Among 10 crystals that contain indium, a crystal with a formation energy of −0.5452 eV/atom, to within 0.1000 eV/atom, was sought. Candidates were calculated one after another with MACE-MPA-0, using MACE. The table below gives the mean nearest-neighbour distance of every candidate, as known from previous calculations.

| candidate | mean nearest-neighbour distance (Å) |
|---|---|
| YScAlInO6 (R3) | 2.026 |
| Sc2Al5InO12 (R3) | 1.919 |
| ScInSe3 (P6_3/mmc) | 2.687 |
| In4CuAu (I422) | 2.873 |
| In2Ni3S2 (R-3m) | 2.331 |
| ScAlIn2N4 (Pmmm) | 2.218 |
| Al2InAs3 (Cm) | 2.505 |
| LiInTe2 (P3m1) | 2.753 |
| LiInO (P4_222) | 1.985 |
| Sc2InP3 (P-6m2) | 2.677 |

Earlier results for crystals that contain indium showed that those with a larger mean nearest-neighbour distance mostly had a higher formation energy, and this guided the choice of candidates.

Starting with YScAlInO6, the calculation gave −2.9779 eV/atom. The value lay below the target, so the search moved to a larger mean nearest-neighbour distance. For In4CuAu, with 2.873 Å, the calculation gave −0.0828 eV/atom. By a linear estimate from the two latest results, the target corresponds to a mean nearest-neighbour distance of about 2.738 Å. The closest remaining candidate, LiInTe2 at 2.753 Å, yielded −0.6032 eV/atom. With this result the search was complete, as the crystal met the target.